### Finding the biaxial strain in the (010) plane that gives GaInS3 (Cmc2_1) a target volume per atom

At which biaxial strain in the (010) plane does the volume per atom of GaInS3 (Cmc2_1) reach 23.120 Å³, within 0.040 Å³? Calculations with rVV10 in the unnamed code answer this. Calculations are available only at the following settings: -1.5, -0.75, 0, +0.75 and +1.5 %.

The search begins at +1.5 %, with a result of 23.511 Å³. The value so far is too high. Since stretching a crystal usually gives it more volume, the next run moves to +0.75 %, which gives 23.313 Å³. A straight line through the last two runs reaches the target at about +0.02 %. The nearest available setting is 0 %, which gives 23.115 Å³. With this value inside the tolerance, no further runs are needed.